Among 10 films with (0001) faces, one is sought whose work function equals 3.176 eV within 0.020 eV. Each candidate is calculated in turn with PBEsol in Quantum ESPRESSO.

The following table summarizes the mean nearest-neighbour distance of the candidates, as obtained in earlier calculations.

```
candidate      crystal structure    film  mean nearest-neighbour distance (Å)
VSi2(0001)                P6_222   4.2 Å                               2.4261
Ge(0001)                P6_3/mmc  12.4 Å                               2.8485
Fe3Sn(0001)             P6_3/mmc   4.3 Å                               2.4555
Ti3Ag(0001)             P6_3/mmc   7.2 Å                               2.7855
Ti(0001)                     hcp   9.2 Å                               2.7060
Fe2O3(0001)                 R-3c   6.6 Å                               1.8328
ScCd3(0001)             P6_3/mmc  12.0 Å                               2.9952
BaPb3(0001)                 R-3m  22.6 Å                               3.3558
TaSi2(0001)               P6_222   8.7 Å                               2.5762
Nb2WMo2(0001)               R-3m   9.2 Å                               2.6165
```

Earlier results for films with (0001) faces show that those with a larger mean nearest-neighbour distance mostly have a smaller work function. This guides the choice of candidates.

Starting with TaSi2(0001), the search obtains a work function of 4.261 eV. This is too high, so the next candidate should have a larger mean nearest-neighbour distance: BaPb3(0001), with 3.3558 Å. It gives 3.171 eV. Since this result is within the tolerance of the target value, the search among the candidates is complete.